The strain normal to the plane of RuBiO3 (R3c) should come to -1.95 %, within 0.20 %. The question is which biaxial strain in the (0001) plane achieves this. Runs with MACE-MPA-0 in MACE 0.3.16 are used to find out. Only -1.6, -0.8, +0.8 and +1.6 % can be used. Other settings are not available for runs.

At -1.6 %, the first calculation gives 2.78 %. So far the result is too high. Since a crystal that is stretched in a plane usually gets thinner across it, the search moves to +0.8 %. That run gives -1.23 %. A linear estimate from the last two runs points to about +1.23 %. The closest setting that can be used is +1.6 %. The result there is -2.45 %. No setting meets the target. Its value, -1.95 %, falls between the results for +0.8 % and +1.6 %. These two settings are neighbours. Both miss by more than the tolerance. +1.6 % comes closest, with -2.45 %. Linear interpolation puts the target at about +1.27 %.